We determine the biaxial strain in the (001) plane at which the volume per atom of KTaO3 (cubic perovskite) reaches 12.519 Å³ to within 0.040 Å³, using r2SCAN calculations in GPAW 26.7.0. The settings considered here are limited to -2, -1, 0, +1 and +2 %.

The first calculation, at 0 %, gives 12.704 Å³.

The present value is too high. Because stretching a crystal usually gives it more volume, the appropriate next setting is −1 %, and this yields 12.496 Å³.

At −1 %, the value of 12.496 Å³ lies within tolerance, concluding the search after two runs.

Interpolating between the calculated points, the target of 12.519 Å³ itself would be attained at about −0.89 %.